The aim is to find which of 9 crystals of space group I4/mmm has a formation energy of -1.37 eV/atom, within 0.03 eV/atom. The formation energy is calculated with PBEsol in Quantum ESPRESSO 7.5, one candidate at a time.

The mean atomic mass of each candidate is already known:

| candidate | mean atomic mass (u) |
|---|---|
| Fe3Pd2 | 76.08 |
| SrCu2Se2 | 74.53 |
| CsAuCl3 | 87.25 |
| YIr2Si2 | 105.90 |
| ZrV2N3 | 39.19 |
| Li3Cl2F | 18.45 |
| Zr5C2N3 | 52.22 |
| CaLaBi | 129.32 |
| Cs2AlInBr2Cl4 | 70.92 |

In crystals of space group I4/mmm, earlier results link a higher mean atomic mass mostly to a higher formation energy. This trend guides which candidate comes next.

We start with YIr2Si2, which gives -1.13 eV/atom.

This is too high, so a crystal with a lower mean atomic mass is next: CsAuCl3, at 87.25 u. It gives -1.12 eV/atom.

The rule of thumb fails for CsAuCl3, whose result moved away from the target. So the mean atomic mass alone does not determine the outcome. The search continues. Since the value exceeds the target, SrCu2Se2 follows, with a lower mean atomic mass (74.53 u) and a result of -0.83 eV/atom.

The result for SrCu2Se2 runs against the rule of thumb and away from the target, showing that more than the mean atomic mass counts. The search goes on. Since the value exceeds the target, ZrV2N3 follows, with a lower mean atomic mass (39.19 u) and a result of -1.35 eV/atom.

ZrV2N3 meets the target with -1.35 eV/atom, after four runs.